Memo: which of the crystals that contain hafnium meets the wanted formation energy

This memo covers a search through 9 crystals that contain hafnium for a formation energy of -0.534 eV/atom, with a tolerance of 0.100 eV/atom. I run PBE calculations in GPAW on one candidate at a time. For each candidate, the volume per atom is known from earlier calculations:

```
candidate,volume per atom (Å³)
ZrHf2TiO8 (Pmm2),11.07
HfNbSi4 (Amm2),15.79
HfSiO4 (P2_1/c),10.32
Hf6TaC7 (C2/m),12.39
HfTiGa4 (Pmmm),17.18
CaMg4Hf (P-6m2),24.63
HfVAlC (P-6m2),14.53
HfWCN (R3m),11.23
HfNbGe2O8 (I-4m2),11.88
```

My choice follows a trend from earlier results for crystals that contain hafnium: a larger volume per atom mostly means a higher formation energy.

Starting with Hf6TaC7, I obtain a formation energy of -0.960 eV/atom. That is too low, so the next candidate should have a larger volume per atom. I chose HfNbSi4, whose volume per atom is 15.79 Å³. It gives -0.468 eV/atom. I stopped after two runs, since HfNbSi4 gives -0.468 eV/atom and so meets the target.